Among 11 crystals that contain selenium, we look for one with a minimum direct gap of 1.13 eV, within 0.07 eV. The minimum direct gap is calculated with PBEsol using VASP, for one candidate after another. The following table lists the candidates together with their mean atomic mass, which is already known.

| candidate | structure | mean atomic mass (u) |
|---|---|---|
| Ba3Se2S | Immm | 100 |
| Zn5TeSe2S2 | I-4m2 | 68 |
| Mg2Zn2Te3Se | Fmm2 | 80 |
| Pb2SeS | Pmn2_1 | 131 |
| Pb4Se3S | R-3m | 137 |
| LiAsSe2 | Cc | 60 |
| Mg6Te3Se2S | Pm | 60 |
| Cd3HgSeS3 | P3m1 | 89 |
| AlAgSe2 | I-42d | 73 |
| BeCd5Te4Se2 | P3m1 | 103 |
| Mg3Zn2Se5 | Immm | 60 |

Among crystals that contain selenium, earlier results show a general pattern: where the mean atomic mass is higher, the minimum direct gap is mostly smaller. This helps guide the search.

1. We begin with BeCd5Te4Se2. Its minimum direct gap comes out as 0.25 eV.
2. Below the target: a lower mean atomic mass is needed, and Zn5TeSe2S2, at 68 u, gives 1.09 eV.

That is close enough to 1.13 eV, and the search ends with this crystal.